The question was which of 11 crystals that contain aluminium would reach a minimum direct gap of 1.725 eV, to within 0.050 eV. To answer it, the minimum direct gap was calculated for one candidate after another with r2SCAN+D3(BJ), using GPAW. Before these calculations, all structures had been relaxed with r2SCAN. The table below gives the mean atomic mass of every candidate, which was known before the search.

\begin{tabular}{lr}
\hline
candidate & mean atomic mass (u) \\
\hline
SrAl2As2 (P6\_3/mmc) & 58.29 \\
Al2Ga3InN6 (R3) & 38.50 \\
AlGa2In3P6 (Cm) & 58.06 \\
AlAs (P4\_2/mnm) & 50.95 \\
Al2Ga4As3P3 (Pm) & 54.21 \\
AlSb (P4\_2/mnm) & 74.37 \\
AlSb (wurtzite) & 74.37 \\
Al3AsP2 (Cm) & 36.30 \\
InAlN2 (Pmc2\_1) & 42.45 \\
Ga3AlAs4 (P3m1) & 66.98 \\
Al2Ga4As3P3 (P3m1) & 54.21 \\
\hline
\end{tabular}

Earlier results for crystals that contain aluminium showed that those with a higher mean atomic mass mostly had a smaller minimum direct gap, and this was used to guide the choice of candidates.

For the first candidate, AlGa2In3P6, the minimum direct gap was 1.406 eV. Since the result was below the target, I moved to a lower mean atomic mass and took AlAs (50.95 u). This gave 1.994 eV. This was too high, so a crystal with a higher mean atomic mass was chosen next: Al2Ga4As3P3 (Pm), whose mean atomic mass was 54.21 u. It gave 1.706 eV. Since this was close enough to 1.725 eV, this crystal was the one looked for and the search ended after three runs.